Target: a net spin moment per atom of 1.17 μB, within 0.04 μB, among 10 crystals of space group P-4m2 that contain copper. Calculations run one candidate at a time, with PBE in VASP.

Each candidate and its mean nearest-neighbour distance, computed earlier:

| candidate | mean nearest-neighbour distance (Å) |
|---|---|
| Fe2CuAuSb2 | 2.6806 |
| Mn3CuN | 2.0580 |
| RbGaCuN2 | 2.2433 |
| KCrCuN2 | 2.1567 |
| RbMnCuN2 | 2.1914 |
| Fe2CuAuP2 | 2.3096 |
| Co4Ni3Cu | 2.4762 |
| RbScCuN2 | 2.2964 |
| Mn2Ni3Cu3 | 2.5615 |
| Fe2Co3Cu3 | 2.5054 |

The choice follows earlier results for crystals of space group P-4m2 that contain copper: those with a larger mean nearest-neighbour distance mostly have a larger net spin moment per atom as well.

1. A first calculation for Fe2CuAuP2 gives 0.56 μB.
2. To raise the result, the next crystal has a larger mean nearest-neighbour distance: Mn2Ni3Cu3, at 2.5615 Å. Its calculation gives 1.15 μB.

This is the crystal sought, and the search ends.